### Searching among crystals of space group Pnma for a given minimum direct gap

Which of 10 crystals of space group Pnma has a minimum direct gap of 1.866 eV, to within 0.100 eV? To answer this, the minimum direct gap is calculated for one candidate at a time, with optB88-vdW in CP2K. Each candidate's volume per atom, known from earlier work of this kind, is given in the table that follows.

```
candidate  volume per atom (Å³)
CsI3                     47.985
SnS                      26.676
SrCaSi                   29.853
BiSCl                    26.824
CaH2                     11.650
GeO                      16.760
BaH2                     18.486
MoO3                     12.805
Li2O                      7.890
SrH2                     14.738
```

Within crystals of space group Pnma, earlier calculations suggest that a larger volume per atom usually comes with a smaller minimum direct gap. That tendency guides which candidate is tried next. First, SrCaSi is calculated, giving 0.468 eV. As the result lies below the target, the next choice is GeO, with a smaller volume per atom of 16.760 Å³. It gives 1.819 eV. This is the crystal that was sought, so the search stops after two runs.